**The formation energy of crystals of space group I4/mmm and the closest match to a target**

Of 9 crystals of space group I4/mmm, one is sought whose formation energy comes to -2.4424 eV/atom, within 0.1000 eV/atom. Each candidate is calculated in turn with PBE in CP2K 2026.2. From earlier calculations, the candidates have the following values of mean nearest-neighbour distance:

| candidate | mean nearest-neighbour distance (Å) |
|---|---|
| Sc3Al2N5 | 2.05 |
| BaNi2As2 | 2.60 |
| Ta2W | 2.79 |
| Nb2O5 | 1.92 |
| Na2Li3F5 | 2.03 |
| YIr2Si2 | 2.55 |
| Li3Al | 2.86 |
| Zr3CN2 | 2.30 |
| LaScPb | 3.22 |

Among crystals of space group I4/mmm, a larger mean nearest-neighbour distance has mostly gone with a higher formation energy in earlier results, and the search uses this as a guide.

First comes Li3Al. Its formation energy is -0.0854 eV/atom.

This is too high, so the next candidate has a smaller mean nearest-neighbour distance: Nb2O5, at 1.92 Å. It gives -2.5118 eV/atom.

Its result meets the target of -2.4424 eV/atom within the tolerance, and the search among the crystals ends.